For SeBr (Aea2), the aim is to find the biaxial strain in the (010) plane at which the volume per atom becomes 29.10 Å³, within 0.07 Å³. This was done with rev-vdW-DF2, using VASP. I should say that runs are possible at -0.8, 0, +0.8 and +1.6 % and at nothing in between.

The first setting tried was +0.8 %, and it gave 28.91 Å³. The value so far is too low. Since stretching a crystal usually gives it more volume, the next setting belongs on the side that corrects this, so I tried +1.6 %, which gives 29.26 Å³. The two neighbouring settings +0.8 % and +1.6 % give results on either side of 29.10 Å³, and neither is within the tolerance. The better of them is +1.6 %, with 29.26 Å³. A straight line between the two results meets the target at about +1.23 %, which falls between the available settings.